### Tuning the lattice parameter a of PbSe (rock salt) by share of Se replaced by Te

Goal: a lattice parameter a of 6.402 Å (within 0.020 Å) for PbSe (rock salt), reached by changing the share of Se replaced by Te. Calculations were done with PW91 in GPAW. Calculations could be set up at 0, 25, 50, 75 and 100 % and at no other settings.

Starting at 75 %, we obtained 6.470 Å. Because the value was too high and one run gave no direction, we made a second run at 50 %. It came out at 6.389 Å.

This was close enough to 6.402 Å, which ended the search after two runs. Between the runs, interpolation placed exactly 6.402 Å at about 54.0 %.